The question here is at which pressure the lattice parameter b of Si2N2O (Cmc2_1) reaches 5.0284 Å, within 0.0200 Å. I answered it with LDA calculations in SIESTA 5.4.2. Only a fixed set of settings could be run, namely 0, 4, 8 and 16 GPa.

My first calculation was made at 0 GPa and gave 5.4294 Å. It is known that pressure usually shortens the lattice parameters. Because the current value was too high, this pointed to 4 GPa as the next setting, and the run there gave 5.3257 Å. According to a linear estimate, the target lies at about 15.5 GPa. The run at 16 GPa, as close to this as the settings allow, gave 5.0327 Å. This is within the tolerance, so the search ended there after three runs.